# Searching crystals that contain silicon for a chosen effective electron mass

In this example we search 12 crystals that contain silicon for one with an effective electron mass of 0.45 mₑ, within 0.01 mₑ. Each candidate's effective electron mass is calculated in turn with GLLB-SC in GPAW. A separate method, r2SCAN, was used to relax the crystal structures before these calculations were run.

Earlier calculations provide the following values of the band gap for the candidates.

```
candidate      structure  band gap (eV)
Si5Ge              P-3m1           0.69
Si2GeSn3N8            Pm           2.71
SiSe2             P6_222           2.04
Si2GeO6               C2           8.21
Si14GeSn           P-42m           0.62
ZrSi7C8             P3m1           1.47
Be2SiSnP4            I-4           1.58
Ba2SrSi6N2O12         P3           8.22
Si4GePbN8             Pm           3.05
HfSiO4           P-42_1m           6.12
Si2SnO6             C2/c           6.20
Si6SnC5             P31m           1.25
```

Among crystals that contain silicon, a larger band gap has mostly gone with a larger effective electron mass in earlier results, and this helps us decide what to try next.

1. We start with Si5Ge, whose effective electron mass comes out as 0.28 mₑ.
2. We are below the target, so we go to ZrSi7C8, whose band gap is larger at 1.47 eV. This gives 0.45 mₑ.

This is close enough, so this crystal is our answer after two runs.